This section looks for the biaxial strain in the (0001) plane at which the density of Cr3Co3Ir2 (P-6m2) is 12.89 g/cm³, within 0.02 g/cm³. All runs use r2SCAN in the unnamed code. The accessible settings are limited to -0.8, 0, +0.8 and +1.6 %, and no intermediate values can be run.

Starting at +0.8 %, the result is 12.76 g/cm³.

It is known that stretching a crystal usually lowers its density. With the current value too low, the search moves to 0 %, and the run returns 12.90 g/cm³.

That result lies within the tolerance, so the search stops here after two runs.